Calculations with PBE+D3 in SIESTA were used to find the thickness of a hydrogen-capped film with (10-10) faces that brings the electron affinity of SiC (wurtzite) to 2.049 eV within 0.030 eV. Structural relaxation was carried out beforehand with PBEsol. The computed settings are restricted to 5.3, 8, 10.7 and 13.3 Å.

The search starts at 10.7 Å, with a result of 2.235 eV. This is above the target. A single run does not show which direction to take, so a second run was made at 13.3 Å, giving 2.351 eV.

Since the last step increased the deviation from the target, 8 Å, on the other side, was tried next. It yields 2.034 eV. This is within the tolerance, and the search ends after three runs.